Screening crystals that contain indium for a chosen effective electron mass

One at a time, 17 crystals that contain indium are calculated with r2SCAN in VASP until one has an effective electron mass of 0.407 mₑ, within 0.050 mₑ. For each candidate, the minimum direct gap is known from earlier calculations:

\begin{tabular}{lrr}
\hline
candidate & structure & minimum direct gap (eV) \\
\hline
InB2PN2 & P3m1 & 0.6 \\
Mg3Sc2Al3InO12 & Cm & 4.4 \\
AlInCdO4 & R3m & 1.6 \\
AlInCu2Te4 & I-4 & 1.0 \\
InGe3H3O6 & R3m & 2.7 \\
Sc4InN5 & I4/m & 1.8 \\
In4Te5O & Cm & 1.0 \\
ScAlIn2N4 & R-3m & 2.3 \\
In2Pb2O5 & Ima2 & 1.7 \\
In2AsP & P-4m2 & 0.5 \\
YScInN3 & Pm & 1.7 \\
In2H2C & I-4m2 & 1.3 \\
ScInC3N6 & Cm & 2.3 \\
YInN2 & C2/m & 1.8 \\
YScIn2N4 & P4mm & 1.1 \\
Y2Sc3Al2InN8 & Pmm2 & 1.1 \\
AlIn4As4P & Cm & 0.6 \\
\hline
\end{tabular}

In earlier results for crystals that contain indium, minimum direct gap and effective electron mass mostly rise together, a larger minimum direct gap coming with a larger effective electron mass. The next candidate is chosen accordingly.

Calculated first, ScAlIn2N4 gives 0.564 mₑ.

This is above the target. A candidate with a smaller minimum direct gap should help, and Sc4InN5 has one, at 1.8 eV. Its result is 0.523 mₑ.

This is more than the target, which points toward a smaller minimum direct gap. AlInCdO4, with 1.6 eV, gives 0.262 mₑ.

Too low. Moving to a larger minimum direct gap, the next candidate is In2Pb2O5 (1.7 eV), which yields 0.442 mₑ.

Being close enough to 0.407 mₑ, this crystal ends the search.